Screening crystals that contain gallium for a given density

The aim is to find, among 14 crystals that contain gallium, one with a density of 4.78 g/cm³, within 0.10 g/cm³. Candidates are calculated one after the other with MACE-MPA-0 in MACE 0.3.16.

For each candidate, the mean atomic mass is known in advance. The table lists it.

| candidate | structure | mean atomic mass (u) |
|---|---|---|
| GaIn5As3P3 | Cm | 80.13 |
| Ga3AsPN | Cm | 54.85 |
| HfGaNi | P-62m | 102.30 |
| ScZnGaC2 | P-4m2 | 40.82 |
| Y2GaSn2As | Amm2 | 93.31 |
| Ga2SiS | I-42d | 49.90 |
| Li4AlGa3O8 | C2 | 24.49 |
| Sc2Ga2PN3 | I4/mmm | 37.79 |
| Ga3As2P | I-4m2 | 65.00 |
| ScGa2InN4 | P2/m | 44.41 |
| GaIn3Te2S2 | F222 | 91.69 |
| Al4Ga2As5P | Cm | 54.41 |
| Ti6GaPb | Pm-3 | 70.52 |
| GaInS3 | R-3 | 56.14 |

Among crystals that contain gallium, a higher mean atomic mass has mostly gone with a higher density in earlier results. The search uses this as a guide.

For Y2GaSn2As, the first candidate, the density is 6.48 g/cm³. Since the value is above the target, the search moves to a lower mean atomic mass. Ga3As2P, at 65.00 u, yields 4.76 g/cm³. This matches 4.78 g/cm³ within the tolerance. The search ends here.